The search concerns which of 13 films that contain phosphorus has an electron affinity of 4.59 eV to within 0.08 eV. Candidates are evaluated one by one using PBEsol in VASP.

For each candidate, the band gap obtained in earlier calculations is summarised in the table below.

```
candidate,crystal structure,film,band gap (eV)
In4AsP2N(11-20),R3m,4.0 Å,1.609
YPO4(100),–,"10 Å, O at the surface",4.986
InBP2(11-20),–,"7 Å, P at the surface",0.539
GaIn4AsP4(010),Cm,8.2 Å,1.182
ScAl2P3(11-20),P-6m2,3.6 Å,0.501
CaZn2P2(11-20),P-3m1,8.0 Å,1.226
Al2In2PN3(010),Cm,3.5 Å,1.989
Al4AsP3(11-20),R3m,3.9 Å,2.101
Ga2InAsP2(010),Cm,4.0 Å,1.683
Al5Sb2P3(100),I-4m2,8.1 Å,0.547
NbPO5(100),P4/nmm,6.5 Å,2.698
AlGa3AsP3(11-20),R3m,5.8 Å,0.282
Ga2InSbP2(100),I-4m2,8.2 Å,0.616
```

In previous results for films that contain phosphorus, the band gap and the electron affinity tend to move in opposite directions, so a larger band gap is taken to indicate a smaller electron affinity when candidates are selected. For AlGa3AsP3(11-20), chosen as the starting candidate, the electron affinity is found to be 5.09 eV. The result lies above the target, and the next candidate is therefore GaIn4AsP4(010), whose band gap is larger at 1.182 eV. A value of 4.01 eV is obtained. A linear estimate from the last two results puts the target near a band gap of 0.699 eV. The nearest remaining candidate, Ga2InSbP2(100), with 0.616 eV, yields 4.09 eV. A smaller band gap is sought next because the value is too low, and ScAl2P3(11-20), with a band gap of 0.501 eV, gives 4.64 eV. This result is within the tolerance, so this crystal was identified as the one sought.